At which biaxial strain in its plane does the band gap of LaYGeI2 (single layer) reach 0.800 eV, within 0.010 eV? This is answered here by calculations with HSE06@PBE in GPAW 26.7.0. Structural relaxation was done beforehand, with PBE. For reference, the available settings are -1.5, -0.75, 0, +0.75 and +1.5 %, and no others.

Starting at 0 %, the calculation gives 0.740 eV. With the value too low and only one point so far, we add a run at +0.75 %, which gives 0.804 eV. With this, the target of 0.800 eV is reached within the tolerance, and no further runs are needed.